Using the unnamed code with PBEsol, we calculate the change in volume per atom of 9 point defects in crystals that contain tellurium one at a time, until one reaches 0.8 % within 0.1 %.

From earlier calculations, the distance to the site's neighbours of every candidate is already known:

```
candidate     crystal structure                                           defect  mean distance to neighbours (Å)
Mg4CdTe4Se                 R-3m                                         6.25% Sb                            3.021
Pb2TeSe                    R-3m                        I-doped, cell of 28 atoms                            3.346
CdTe                     P3_121                       Zn-doped, cell of 24 atoms                            2.684
GaCuTe2                   I-42d  12.5% Sn, +2% biaxial strain in the (001) plane                            2.894
MgCd5Te6                   P3m1                       Zn-doped, cell of 36 atoms                            2.655
CdCu2GeTe4                I-42m                                            5% Bi                            2.688
Mg2Cd3Te3Se2                 Cm                       Br-doped, cell of 30 atoms                            2.874
Sr4Te3S                   Pm-3m                        K-doped, cell of 32 atoms                            3.295
AlAgTe2                      Pm                                         12.5% Cd                            2.870
```

Among point defects in crystals that contain tellurium, a larger distance to the site's neighbours has mostly gone with a larger change in volume per atom in earlier results, and the search uses this as a guide. For Mg4CdTe4Se with 6.25% Sb, the first candidate, the result is 1.2 %. Above target, so we choose a smaller distance to the site's neighbours. GaCuTe2 with 12.5% Sn (2.894 Å) gives 1.5 %. Contrary to the rule of thumb, GaCuTe2 with 12.5% Sn moved further from the target. Distance to the site's neighbours alone does not decide the outcome, and we carry on. With the result too high, we turn to CdCu2GeTe4 with 5% Bi, which has a smaller distance to the site's neighbours (2.688 Å). Result: 0.4 %. With the result too low, we turn to AlAgTe2 with 12.5% Cd, which has a larger distance to the site's neighbours (2.870 Å). Result: 0.8 %. The search is therefore over: this crystal meets 0.8 %.